The aim is to find the biaxial strain in the (0001) plane at which Ru (hcp) has an in-plane stress of -13.84 GPa, within 1.00 GPa. The runs were made with HSE06 in VASP. Runs are possible at -1.6, -0.8, +0.8 and +1.6 %, and not at any setting in between.

The result of the first run, at +0.8 %, is 5.56 GPa. Here the value is too high, and more stretching needs more tensile stress. This points to -1.6 % as the next setting, which yields -14.10 GPa. This is within the tolerance of the target, so the search ends after two runs. An interpolation between the runs places the exact value of -13.84 GPa at about -1.568 %.